We are looking for a surface energy of 0.4 J/m², within 0.1 J/m², among 13 films with (10-10) faces. The surface energy is calculated for one crystal at a time, with r2SCAN in the unnamed plane-wave code. The table below lists the mean nearest-neighbour distance of each candidate, known from earlier calculations.

| candidate | crystal structure | film | mean nearest-neighbour distance (Å) |
|---|---|---|---|
| AlN(10-10) | wurtzite | 16.3 Å | 1.8522 |
| TaVC2(10-10) | R-3m | 5.3 Å | 1.9571 |
| AlAs(10-10) | wurtzite | 13.9 Å | 2.4242 |
| ZrTa2N3(10-10) | P-62m | 9.2 Å | 2.0647 |
| InSn(10-10) | NiAs type | 12.0 Å | 2.9833 |
| RbFeCl3(10-10) | P6_3/mmc | 12.2 Å | 2.6438 |
| KBiS2(10-10) | R-3m | 6.0 Å | 2.7146 |
| CuSn(10-10) | NiAs type | 7.1 Å | 2.5302 |
| WB3(10-10) | R-3m | 4.5 Å | 1.7936 |
| LuS(10-10) | NiAs type | 12.5 Å | 2.6844 |
| Re2C(10-10) | P6_3/mmc | 5.0 Å | 2.0362 |
| Mo2C(10-10) | P-31m | 13.5 Å | 2.0756 |
| LiAgCl2(10-10) | R-3m | 6.4 Å | 2.3801 |

To choose the next candidate, we use a trend from earlier results for films with (10-10) faces: where the mean nearest-neighbour distance is larger, the surface energy is mostly lower.

First up is Mo2C(10-10), with a result of 3.2 J/m². That's above the target. Next is InSn(10-10), whose mean nearest-neighbour distance is larger at 2.9833 Å, and it gives 0.4 J/m². This crystal meets the target, and we have found it after two runs.